### Which of the crystals that contain tin has the wanted maximum zone-centre phonon frequency without LO shift

Which of 15 crystals that contain tin has a maximum zone-centre phonon frequency without LO shift of 195.7 cm⁻¹, within 20.0 cm⁻¹? The maximum zone-centre phonon frequency without LO shift is calculated with MACE-MPA-0 in MACE, one candidate at a time. Each candidate's mean nearest-neighbour distance is already known from past calculations. The table gathers them in one place.

```
candidate	structure	mean nearest-neighbour distance (Å)
CuAgPtSn	F-43m	2.80
SnPbBi2O6	R-3	2.20
Ba3Ti2SnO9	Cmmm	2.17
Hg2Sn2Te3Se	P4/mmm	3.06
SnSiO4	I-4m2	1.85
Ni2AgSn	Heusler	2.68
VMn2Sn	Ama2	2.54
CdCu2SnO4	P-3m1	1.93
CuAg2Sn	I-4m2	2.91
Cd2SiSnO6	R3	1.94
Ni2CuSn	F-43m	2.59
EuSnSO2	P4/mmm	2.33
SrTi2SnO6	I-42m	2.11
Si9Sn	R3m	2.39
BaAl2SnO6	I-42m	2.05
```

Past calculations on crystals that contain tin point to a trend. A larger mean nearest-neighbour distance mostly comes with a lower maximum zone-centre phonon frequency without LO shift. This guides the choice of candidates. First up is Ba3Ti2SnO9, with a result of 694.0 cm⁻¹. This is above the target. A candidate with a larger mean nearest-neighbour distance should help, and CuAg2Sn has one, at 2.91 Å. Its result is 144.2 cm⁻¹. Drawing a straight line through the last two results suggests a mean nearest-neighbour distance of about 2.84 Å. Next is CuAgPtSn, which comes nearest with 2.80 Å. It returns 149.7 cm⁻¹. The result falls short. We turn to a crystal with a smaller mean nearest-neighbour distance: Ni2AgSn, at 2.68 Å. Its result is 165.9 cm⁻¹. A linear estimate from the last two results points to a mean nearest-neighbour distance near 2.46 Å. The closest remaining candidate is Si9Sn, with 2.39 Å. Its result is 422.5 cm⁻¹. By a linear estimate, the target sits at a mean nearest-neighbour distance of about 2.65 Å. The best match left is Ni2CuSn, whose mean nearest-neighbour distance is 2.59 Å. The calculation gives 200.7 cm⁻¹. This crystal matches 195.7 cm⁻¹ closely enough. The search is over.